## Searching over strain along [001] under uniaxial stress for a target uniaxial stress in YPt (Pnma)

Using PET-MAD-S 1.6 in UPET 0.3.1, I searched for the strain along [001] under uniaxial stress that brings the uniaxial stress of YPt (Pnma) to −0.9 GPa, within 0.2 GPa. Runs can be done at -2.4, -1.2, +1.2 and +2.4 % and at no other setting.

I started at −2.4 %, which gave −2.0 GPa. The value so far is too low. Since more stretching needs more tensile stress, I moved to −1.2 %, which gave −1.0 GPa. Since this lies within the tolerance, no further runs were needed. The search took two runs in total.